# Finding a target minimum direct gap among crystals of space group Cm that contain selenium

I looked among 10 crystals of space group Cm that contain selenium for a minimum direct gap of 1.3 eV, within 0.1 eV. The minimum direct gap was calculated for one candidate after another, with SCAN in VASP. I had relaxed the crystal structures with PBEsol before these calculations. Below, each candidate is listed with its known mean atomic mass.

```
candidate   mean atomic mass (u)
MgZn3Se4                   67.04
SnPb5Se3S3                123.98
ZnCd4SeS4                  72.22
Bi3SbTe5Se                146.57
Mg4TeSe3                   57.72
Ge3TeSeS                   76.09
Zn4TeSe3                   78.25
AlGaSe3                    66.72
Sn4Se3S5                   72.67
Cd4HgSe5                  104.51
```

For crystals of space group Cm that contain selenium, earlier results indicate that a higher mean atomic mass mostly goes with a smaller value of minimum direct gap, and I chose the candidates with this in mind.

A first run for MgZn3Se4 gives 2.1 eV.

The result lies above the target, so the next candidate was Zn4TeSe3, with a higher mean atomic mass of 78.25 u. Its result is 1.3 eV.

So this is the crystal that the search was meant to find, reached after two runs.